Question: at which biaxial strain in the (100) plane does the strain normal to the plane of AgMo (Cmmm) reach 3.1 %, within 0.3 %? The answer is obtained from MACE-MPA-0 calculations in MACE 0.3.16. Calculations are available only at -2, -1, +1 and +2 %.

The first run, at +1 %, gives -1.6 %. It is known that a crystal that is stretched in a plane usually gets thinner across it. As the value so far is too low, the search continued with -1 %. The result was 1.6 %.

By a linear estimate from the two latest runs, the target lies at about -1.9 %. The run is made at -2 %, the nearest possible setting, and gives 3.1 %. This meets the target within the tolerance. No further runs were made.